This section searches 11 crystals that contain carbon for a density of 4.664 g/cm³, within 0.300 g/cm³. Calculations are done individually with Quantum ESPRESSO 7.5, using PBEsol. Candidates and their known mean atomic masses:

```
candidate          mean atomic mass (u)
TiC (P6_3/mmc)                       30
MgB2C2 (P-3m1)                       14
TaNbC2 (P3m1)                        74
NbW3C2N2 (Pmm2)                      87
Ti5NbC2N2 (C2)                       38
Ta3VC4 (Pm-3m)                       80
Cd2WC2 (Imm2)                        87
Ti4AlPbC2 (P-6m2)                    56
Si3SnC4 (P-43m)                      31
Hf4Al2CN (P-3m1)                     99
Hf2Ti2C3N (R-3m)                     63
```

Earlier results show that densities of crystals that contain carbon mostly rise with their mean atomic masses. The choice of candidates follows this. Starting with Cd2WC2, the result is 7.898 g/cm³. Too high. Moving to a lower mean atomic mass, the next run is Hf2Ti2C3N (mean atomic mass 63 u), with a result of 9.540 g/cm³. Hf2Ti2C3N moved the result away from the target. The mean atomic mass is evidently an incomplete guide, and the search continues. Since the value is above the target, TiC is chosen next for its lower mean atomic mass of 30 u. It yields 4.210 g/cm³. Fitting a straight line to the last two points, the target corresponds to a mean atomic mass near 33 u. Si3SnC4, at 31 u, is the nearest candidate left and yields 4.509 g/cm³. The result matches the target, which identifies this crystal as the one sought and ends the search.